## Screening crystals that contain germanium for a target mean nearest-neighbour distance

I ask which of 10 crystals that contain germanium has a mean nearest-neighbour distance of 2.48 Å, within 0.03 Å, and calculate the mean nearest-neighbour distance for one candidate at a time with PBE in CP2K.

Known beforehand is the mean atomic mass of each candidate. It is listed here.

```
candidate    structure  mean atomic mass (u)
GeO2            P3_121                 34.88
Ni2PdPtGe4          Pm                 88.68
Sr2Si2GeO8        P4bm                 33.23
YNi2Ge2         I4/mmm                 70.31
GeSn              Pmma                 95.67
GePbB2O6           R-3                 39.74
GeC             P6_3mc                 42.32
GeO2                Cc                 34.88
Si3Ge2SnC2          Cm                 46.53
Ta2Si3Ge3C2        R3m                 68.81
```

Among crystals that contain germanium, a higher mean atomic mass has mostly gone with a larger mean nearest-neighbour distance in earlier results. I let this guide which candidate to try. Beginning with Si3Ge2SnC2, I get 2.11 Å. Since the result lies below the target, I choose a candidate with a higher mean atomic mass. It is Ta2Si3Ge3C2 (68.81 u), and the result is 2.19 Å. That is too low, so I turn to a crystal with a higher mean atomic mass: Ni2PdPtGe4, whose mean atomic mass is 88.68 u. It gives 2.43 Å. A straight line through the last two results puts the target at a mean atomic mass of about 92.82 u. Of the candidates left, GeSn comes nearest with 95.67 u, and it gives 2.65 Å. The search ends without a match. From the results so far and the rule that guided the search, the wanted crystal should have a mean atomic mass between 88.68 u and 95.67 u, but none of the untried candidates falls in that range. The closest result was that of Ni2PdPtGe4, at 2.43 Å.